Among 9 crystals of space group Amm2, we want one whose minimum direct gap comes to 1.38 eV, within 0.10 eV. Calculations run one candidate at a time with PBE in VASP.

Earlier calculations give the volume per atom of each candidate, listed below.

\begin{tabular}{lr}
\hline
candidate & volume per atom (Å³) \\
\hline
NaLaHf2S6 & 24.7 \\
NaLaHf2O6 & 13.9 \\
Zn3CdSe4 & 25.1 \\
Zn2CdSnO4 & 16.0 \\
Sr2ZrHfO6 & 14.4 \\
Na4Au2SbAs & 24.8 \\
NaLaHf2Se6 & 28.7 \\
KHf2AlS5O & 22.9 \\
KInH2O2 & 16.1 \\
\hline
\end{tabular}

In earlier results for crystals of space group Amm2, the ones whose volume per atom is larger mostly have a minimum direct gap that is smaller, so the volume per atom is a useful guide here.

Our first calculation is for KHf2AlS5O and gives 1.26 eV.

Below the target. KInH2O2 has a smaller volume per atom, 16.1 Å³, and gives 1.37 eV.

That matches the target of 1.38 eV, and the search ends after two runs.